Thickness of a film with (110) faces needed for SiO2 (I-42d) to reach a target band gap

At which thickness of a film with (110) faces does the band gap of SiO2 (I-42d) come to 4.221 eV, within 0.006 eV? r2SCAN calculations in VASP 6.6.1 were used to find out. The geometries used were taken from prior relaxations with PBE. No runs could be made outside the settings 7.1, 8.9, 10.7 and 12.5 Å.

The first run, at 12.5 Å, gave 4.251 eV. The search started from an end setting, where the value was found to be too high. This left settings on one side only. 8.9 Å followed and yielded 4.174 eV. A run at 10.7 Å, between 8.9 Å and 12.5 Å, was made next because the target lay between their results. It gave 4.223 eV. This was within the tolerance, and the search ended after three runs.